Calculations with PW91 in GPAW 26.7.0 were run on one candidate at a time to find which of 11 films with (001) faces had an electron affinity of 3.09 eV, within 0.10 eV. Before these calculations, the structures had been relaxed with PBEsol.

Values of band gap for each candidate, taken from earlier calculations, were as follows.

| candidate | crystal structure | film | band gap (eV) |
|---|---|---|---|
| Li2HIO(001) | Pnma | 6.5 Å | 3.9 |
| Ti2SeO3(001) | – | 9 Å, Se at the surface | 1.7 |
| MnWO4(001) | P2/c | 7.5 Å | 0.7 |
| TeO2(001) | – | 9 Å, Te at the surface | 2.4 |
| PbSe(001) | rock salt | 18.3 Å | 0.7 |
| ZnP2(001) | P4_12_12 | 9.2 Å | 1.4 |
| SiO2(001) | P4_32_12 | 4.6 Å | 1.8 |
| MgZr2O5(001) | Cmcm | 15.6 Å | 3.6 |
| PbTe(001) | rock salt | 6.4 Å | 1.3 |
| SnO2(001) | rutile | 8.0 Å | 0.6 |
| Ti2SO3(001) | – | 9 Å, S at the surface | 2.0 |

Candidates were picked using a trend seen in earlier results for films with (001) faces, where those with a larger band gap mostly showed a smaller electron affinity.

The search began with PbSe(001), whose electron affinity came out as 3.73 eV.

Since the last result exceeded the target, PbTe(001) was tried next, as its band gap of 1.3 eV was larger. It gave 3.11 eV.

The tolerance was met with this crystal, and the search ended.